We look for an elastic constant C13 of 17 GPa, within 4 GPa, among 14 crystals of four elements. The candidates are calculated one after the other with LDA, run in the unnamed code. Before we begin, it helps to see what is known. Earlier calculations give the following volumes per atom for the candidates.

| candidate | structure | volume per atom (Å³) |
|---|---|---|
| ZnCr6GeC2 | P4/mmm | 10.7 |
| ScAl2GaO6 | R3 | 9.3 |
| Si3GeSnC3 | P3m1 | 13.6 |
| Na2TaNbO6 | P4/mmm | 12.0 |
| Cs2TaNbO6 | P4/mmm | 13.4 |
| ScInCdO4 | R3m | 13.2 |
| Sr2TiNbO6 | P4/mmm | 12.1 |
| Cs2TiI5Br | I4mm | 36.6 |
| Mg8SiGe2Sn | I4/mmm | 21.6 |
| CaSn2PbO6 | P4/mmm | 12.9 |
| CaTi2PbO6 | P4/mmm | 11.4 |
| ScAl2BiO6 | P4/mmm | 9.7 |
| ZnCo6GeC2 | P4/mmm | 9.7 |
| CaCoNiSn2 | I-4m2 | 18.9 |

Among crystals of four elements, a larger volume per atom has mostly gone with a lower elastic constant C13 in earlier results. This helps us decide which candidate to try. First in line is Sr2TiNbO6. The calculated elastic constant C13 is 103 GPa. We are above the target, so the next crystal should have a larger volume per atom. Mg8SiGe2Sn fits, with 21.6 Å³, and gives 27 GPa. Too high. To bring the value down, we move to a larger volume per atom. The next candidate is Cs2TiI5Br with 36.6 Å³, and it gives 14 GPa. This crystal meets the target of 17 GPa. The search took three runs.